Which of the crystals of space group P4/mmm that contain fluorine has the wanted density

This part records a search among 11 crystals of space group P4/mmm that contain fluorine for a density of 5.06 g/cm³, within 0.10 g/cm³. Each candidate was calculated on its own with PBEsol in GPAW 26.7.0.

Each candidate is listed below with its mean atomic mass, known in advance.

```
candidate	mean atomic mass (u)
CsAgF2	69.69
RbKZn2F6	36.93
CaMgF4	23.40
SrCaF4	33.95
TaTeF2	86.64
Li2ClF	17.08
InH2F	33.96
MgPbF6	43.19
HfTeF2	86.02
Cs2NaBiF6	61.18
CsTlF2	93.82
```

The choice of candidates follows earlier results for crystals of space group P4/mmm that contain fluorine: there, those whose mean atomic mass is higher mostly have a density that is higher as well.

First I calculated CsTlF2 and got 6.55 g/cm³. The value lies above the target, so I went on to Cs2NaBiF6, whose mean atomic mass is lower (61.18 u). It gave 5.10 g/cm³. Since this result is within the tolerance, I stopped here. This is the crystal the search was for.